The question was at which biaxial strain in the (001) plane the density of LaAlO3 (cubic perovskite) reached 6.780 g/cm³, within 0.020 g/cm³. We answered it with PET-MAD-S 1.6 calculations in UPET. Runs were possible only at -2, -1, 0, +1 and +2 %.

We started at 0 %. The result was 6.595 g/cm³.

The current value was too low. The next step followed from the fact that stretching a crystal usually lowers its density. We chose −1 %. It gave 6.680 g/cm³.

A linear estimate put the target at about −2.2 %. The next run used −2 %, the nearest setting. Result: 6.767 g/cm³.

That fell within the tolerance. No further run was needed.